Which of 11 films with (010) faces reaches an ionisation energy of 5.80 eV, within 0.08 eV? We answer by computing candidates in turn with PBEsol in VASP.

For each candidate, the mean nearest-neighbour distance is known from previous calculations. These values are shown below.

```json
[
  {"candidate": "Al2GaInN4(010)", "crystal structure": "Cm", "film": "8.1 Å", "mean nearest-neighbour distance (Å)": 1.89},
  {"candidate": "Al2GaIn2P5(010)", "crystal structure": "Cm", "film": "7.9 Å", "mean nearest-neighbour distance (Å)": 2.37},
  {"candidate": "MgZn2CdO4(010)", "crystal structure": "–", "film": "11 Å, Cd at the surface", "mean nearest-neighbour distance (Å)": 1.98},
  {"candidate": "Ga3AsP2(010)", "crystal structure": "Cm", "film": "11.7 Å", "mean nearest-neighbour distance (Å)": 2.35},
  {"candidate": "CaMgSi(010)", "crystal structure": "Pnma", "film": "6.6 Å", "mean nearest-neighbour distance (Å)": 2.76},
  {"candidate": "Ga4Sb2AsP(010)", "crystal structure": "Cm", "film": "8.3 Å", "mean nearest-neighbour distance (Å)": 2.44},
  {"candidate": "BaSnO2(010)", "crystal structure": "P2_1/c", "film": "5.5 Å", "mean nearest-neighbour distance (Å)": 2.18},
  {"candidate": "Zn5TeSeS3(010)", "crystal structure": "Imm2", "film": "5.9 Å", "mean nearest-neighbour distance (Å)": 2.34},
  {"candidate": "Al3GaP4(010)", "crystal structure": "Cm", "film": "5.8 Å", "mean nearest-neighbour distance (Å)": 2.33},
  {"candidate": "HfSnO4(010)", "crystal structure": "Cmmm", "film": "10.2 Å", "mean nearest-neighbour distance (Å)": 2.02},
  {"candidate": "OsSbSe(010)", "crystal structure": "P2_1/c", "film": "12.6 Å", "mean nearest-neighbour distance (Å)": 2.48}
]
```

Previous results on films with (010) faces indicate that the ionisation energy is mostly lower where the mean nearest-neighbour distance is larger. The search relies on this trend.

Al2GaIn2P5(010) is calculated first. The result is 5.50 eV. The value lies below the target, so we move to a smaller mean nearest-neighbour distance. Al3GaP4(010) has 2.33 Å and gives 5.75 eV. With this result inside the tolerance, the search identifies this crystal and stops.